Finding a crystal with a given density among crystals that contain chlorine

Among 13 crystals that contain chlorine, which one has a density of 3.62 g/cm³, within 0.06 g/cm³? To answer this, we calculate the density with PBEsol in CP2K, one candidate after another. We already know the mean atomic mass of all candidates. It is listed below.

```
candidate           mean atomic mass (u)
KHCl2 (I4/mcm)                      27.8
Sr3PCl3 (Pm-3m)                     57.2
CsSnBrCl2 (P4/mmm)                  80.5
AgCl (rock salt)                    71.7
Rb2TeBr3Cl3 (R3m)                   71.6
RbClO4 (P4_2/nmc)                   30.8
Ca6AsPCl6 (P4/mmm)                  39.9
SrClF (P4/nmm)                      47.4
Cs2NaAlCl6 (Fm-3m)                  52.8
Ca6SbPCl6 (P4/mmm)                  43.3
Ca6BiPCl6 (P4/mmm)                  49.5
MnInCl3 (R3m)                       55.2
CaCl2 (fluorite)                    37.0
```

We draw on earlier results for crystals that contain chlorine. In these, a higher mean atomic mass usually comes with a higher density. The search is guided accordingly.

We begin with AgCl. The result is 5.77 g/cm³.

The result lies above the target. We therefore turn to a crystal with a lower mean atomic mass: RbClO4, at 30.8 u. Its value is 2.87 g/cm³.

On a linear estimate, the target corresponds to a mean atomic mass of about 41.4 u. The nearest remaining candidate is Ca6AsPCl6, with a mean atomic mass of 39.9 u. It yields 2.53 g/cm³.

This result for Ca6AsPCl6 runs against the rule of thumb. Other factors besides the mean atomic mass play a part. The search proceeds. To bring the result up, we choose Sr3PCl3, whose mean atomic mass of 57.2 u is higher. Its result is 3.11 g/cm³.

Drawing a straight line through the last two points, we expect the target at a mean atomic mass of roughly 72.4 u. We take Rb2TeBr3Cl3 (71.6 u), the nearest remaining. The result is 3.66 g/cm³.

With this result the target is met. The search ends here.